# Matching a wanted effective hole mass with one of the crystals that contain germanium

To find which of 11 crystals that contain germanium has an effective hole mass of 0.24 mₑ, within 0.04 mₑ, we run GLLB-SC calculations in GPAW on one candidate at a time. All structures had first been relaxed with a separate method, r2SCAN+rVV10. Each candidate's band gap is known from earlier calculations and is shown below.

| candidate | structure | band gap (eV) |
|---|---|---|
| Ge4Se3S | Pm | 1.629 |
| Ge4Te3Se | Pmc2_1 | 0.783 |
| ScGe2SbS5 | P3m1 | 1.297 |
| Ge2TeSe | Pmc2_1 | 1.051 |
| ScGe2BiTe5 | P3m1 | 1.116 |
| ScGe2SbSe5 | P3m1 | 1.081 |
| Ge4Te3S | Pm | 0.329 |
| Ge4Te2SeS | Pm | 0.815 |
| GeBiSbTe4 | C2/m | 0.848 |
| Ge2TeSe | P2_1/m | 0.961 |
| Ge3SnTeSe3 | Pm | 0.984 |

Earlier results show a rule for crystals that contain germanium: if the band gap is larger, the effective hole mass is mostly larger too. The choice follows this rule. Starting with Ge3SnTeSe3, we get an effective hole mass of 0.44 mₑ. This lies above the target. A crystal with a smaller band gap comes next, namely Ge4Te2SeS (0.815 eV), and the result is 0.24 mₑ. That is close enough to the target of 0.24 mₑ, so this crystal is the answer.